**Locating a wanted refractive index at 589 nm with excitons among crystals that contain silicon**

We look for the crystal among 10 crystals that contain silicon whose refractive index at 589 nm with excitons is 2.34, within 0.02, and calculate the refractive index at 589 nm with excitons of one candidate at a time with G0W0+BSE in VASP 6.6.1. We take the geometries from an earlier relaxation with PBEsol. The table below lists the mean atomic mass of each candidate, which is already known.

| candidate | mean atomic mass (u) |
|---|---|
| Si5GeN8 (I-4) | 23 |
| ZrSi5N8 (I-4) | 25 |
| ZrSi3O8 (Cmmm) | 25 |
| TiSi3O8 (Cmmm) | 22 |
| SiC2N4 (Pn-3m) | 15 |
| Si3SnO8 (Cmmm) | 28 |
| HfSi5N8 (I-4) | 31 |
| Si5SnN8 (I-4) | 27 |
| Si3Ge3N8 (R3) | 30 |
| Si3GeO8 (Cmmm) | 24 |

The choice follows a trend from earlier results for crystals that contain silicon: those with a higher mean atomic mass mostly have a higher refractive index at 589 nm with excitons.

The first candidate is ZrSi3O8, and its refractive index at 589 nm with excitons is 1.93. The value lies below the target, and HfSi5N8, with a higher mean atomic mass of 31 u, comes next. The calculation yields 2.33. This meets the target of 2.34, so this crystal is the one sought.